At which biaxial strain in the (001) plane does the density of CdMoTeO6 (P-42_1m) reach 5.67 g/cm³, within 0.01 g/cm³? You answer this with PBE+D3(BJ) calculations in GPAW 26.7.0. You can run the calculation only at -1.2, 0, +1.2 and +2.4 %.

Run one uses +2.4 % and returns 5.50 g/cm³. So far the result is too low. We know that stretching a crystal usually lowers its density. This tells us which side to search, and the next run uses +1.2 %, which gives 5.59 g/cm³. A straight line through the two latest points meets the target at roughly +0.1 %. At 0 %, the nearest setting, the result is 5.67 g/cm³. This lies within the tolerance, so the search stops.